At which pressure does the density of KLaZrTiO6 (P2/m) reach 5.31 g/cm³, within 0.01 g/cm³? Calculations with PBE in Quantum ESPRESSO answer this. Only the values 0, 1.5, 3, 4.5 and 6 GPa can be sampled in the calculations.

We start at 0 GPa. The result is 5.17 g/cm³. The value is too low at this point. We moved to 3 GPa, since pressure raises the density. The new value is 5.26 g/cm³. A straight line through the last two runs reaches the target at about 4.7 GPa. The nearest available setting is 4.5 GPa, which gives 5.31 g/cm³. The value is within the tolerance. No further runs are needed. The search took three runs.

The following table gives all runs above, in the sequence in which they were made.

```json
[
  {"pressure (GPa)": 0, "density (g/cm³)": 5.17},
  {"pressure (GPa)": 3, "density (g/cm³)": 5.26},
  {"pressure (GPa)": 4.5, "density (g/cm³)": 5.31}
]
```